We look for the pressure that gives GaCuO2 (Cmc2_1) a change in volume per atom of -1.91 %, within 0.20 %. Each run is a PBEsol calculation in Quantum ESPRESSO 7.5. Runs were possible at a fixed set of settings only. These were 2.5, 5, 7.5 and 10 GPa.

We start at 10 GPa. The result is -6.38 %. The first run sat at one end of the range of settings, and its value was too low. That leaves only settings on one side. The next run uses 7.5 GPa. It gives -4.97 %. A linear estimate puts the target at roughly 2.1 GPa. We try 2.5 GPa, the nearest setting, and get -1.85 %. The value is within the tolerance. No further runs are needed.